This search finds the biaxial strain in the (001) plane that gives MnAl4CoNi4 (P4mm) a mean nearest-neighbour distance of 2.495 Å, within 0.001 Å. Each run is a SevenNet-0 calculation in SevenNet 0.13.0. Calculations are available only at 0, +1, +2 and +3 %.

Run one, at 0 %: 2.476 Å. So far the result is too low. Because stretching a crystal usually moves its atoms apart, the search moves to +1 %. The result there is 2.480 Å.

The last step went the right way but not far enough. The next run, further on at +3 %, gives 2.495 Å. This matches the target within the tolerance. The search ends here, after three runs.